**Finding a crystal with a given maximum zone-centre phonon frequency without LO shift among crystals of space group Im-3m**

We look for a crystal with a maximum zone-centre phonon frequency without LO shift of 363.55 cm⁻¹, allowing 5.00 cm⁻¹. There are 8 candidates, all crystals of space group Im-3m. The calculations use PET-OMat-S in UPET, one candidate at a time.

The candidates and their known mean atomic mass are listed here.

| candidate | mean atomic mass (u) |
|---|---|
| MnNi4Ge3 | 63.45 |
| Fe4Co3Pt | 74.41 |
| HfAl3Co4 | 61.90 |
| Ti4Al3Ru | 46.69 |
| Zr4Ir7Ge6 | 126.25 |
| MnGa4Ir3 | 113.81 |
| CoW7 | 168.23 |
| Ag4Pt | 125.31 |

Earlier results for crystals of space group Im-3m show that a higher mean atomic mass mostly goes with a lower maximum zone-centre phonon frequency without LO shift. We use this to choose.

MnGa4Ir3 is calculated first. Its maximum zone-centre phonon frequency without LO shift is 238.12 cm⁻¹. This is too low, so we need a lower mean atomic mass. HfAl3Co4 has 61.90 u. Its result is 346.34 cm⁻¹. The last two results give a straight line. The target lies at a mean atomic mass of about 53.64 u. Of the candidates left, Ti4Al3Ru is closest (46.69 u). It gives 364.92 cm⁻¹. This is the crystal we were looking for.